This search looked for a crystal among 10 crystals that contain silicon whose density was 5.6 g/cm³ to within 0.2 g/cm³. Each candidate was calculated separately with PET-OMat-S in UPET.

Each candidate is listed below with its mean atomic mass, which was known before the search.

```
candidate           mean atomic mass (u)
NbMoSi4 (Cmmm)                      50.2
Si2Ge5C5 (Pm)                       39.9
Si6Ge5Sn (P3m1)                     54.2
Ni3Si (P6_3/mmc)                    51.0
Co2Ni2Si7Sn (Fmm2)                  45.9
Ru2Si (P6_3/mmc)                    76.7
Si6GeSn2C3 (Cm)                     42.9
LaAlAu3Si (P2/m)                   130.8
TiTaSiGe (Pmm2)                     82.4
Ti2VSi5Ge (I4mm)                    40.0
```

The choice was guided by earlier results for crystals that contain silicon: in most of them, a higher mean atomic mass came with a higher density. The search began with Si2Ge5C5, whose density came out as 4.9 g/cm³. The result was below the target, so the next candidate had a higher mean atomic mass. This was Co2Ni2Si7Sn (45.9 u), which gave 5.5 g/cm³. This crystal was within the tolerance of the target, and the search ended after two runs.